Sought: the biaxial strain in the (001) plane at which the effective hole mass of Y3Si6N11 (P4bm) reaches 2.0 mₑ, within 0.1 mₑ. This is answered by calculations with r2SCAN in VASP 6.6.1. Runs can be performed at the following settings only: -1.5, 0, +1.5 and +3 %.

First, 0 % is tried, giving 1.5 mₑ. The value is too low, and the direction to go is not yet clear. A second run at +3 % gives 2.0 mₑ. This result lies within the tolerance, so no further runs are needed. Total: two runs.